Al4TeSeS2 (P3m1): the band gap as a function of the pressure

This search looks for the pressure at which the band gap of Al4TeSeS2 (P3m1) equals 0.382 eV, with a tolerance of 0.020 eV. The calculations are done with rVV10 in VASP. Results can be obtained at 0, 1.5, 3 and 6 GPa, but not at intermediate settings.

The search begins at 1.5 GPa, which gives 0.498 eV. The result lies above the target. To learn which way to move, a second run is made at 0 GPa. It gives 0.636 eV. A straight line through the last two runs reaches the target at about 2.8 GPa. The nearest available setting is 3 GPa, which gives 0.378 eV. The search ends here, after three runs. The result is within the tolerance.